# Searching crystals of space group Cc for a target minimum direct gap

Which of 11 crystals of space group Cc has a minimum direct gap of 3.444 eV, within 0.200 eV? The minimum direct gap is calculated with HSE06@PBE in GPAW for one candidate at a time. The structures used here had been relaxed beforehand with r2SCAN. The table below lists the mean atomic mass, already known, for each candidate.

```json
[
  {"candidate": "SnO2", "mean atomic mass (u)": 50.24},
  {"candidate": "SiGeSnO6", "mean atomic mass (u)": 35.05},
  {"candidate": "YMg2NbO6", "mean atomic mass (u)": 32.64},
  {"candidate": "WSnO5", "mean atomic mass (u)": 54.65},
  {"candidate": "Si3Ge3N8", "mean atomic mass (u)": 29.59},
  {"candidate": "ZnSnAsP", "mean atomic mass (u)": 72.50},
  {"candidate": "Si5GeP8", "mean atomic mass (u)": 32.92},
  {"candidate": "SiO2", "mean atomic mass (u)": 20.03},
  {"candidate": "SiGeO4", "mean atomic mass (u)": 27.45},
  {"candidate": "GeO2", "mean atomic mass (u)": 34.88},
  {"candidate": "BaPCl", "mean atomic mass (u)": 67.92}
]
```

For crystals of space group Cc, earlier results indicate that the minimum direct gap is mostly smaller where the mean atomic mass is higher. The search uses this as a guide.

First comes SiO2, with a minimum direct gap of 7.532 eV. Since the result is too high, the next candidate has a higher mean atomic mass. This is SnO2, at 50.24 u, and it gives 3.933 eV. Linear estimation from the last two results suggests a mean atomic mass of about 54.34 u. Nearest among those left is WSnO5, with 54.65 u, which gives 3.518 eV. Since this is within the tolerance of the target value, this crystal is the one that was looked for, found after three runs.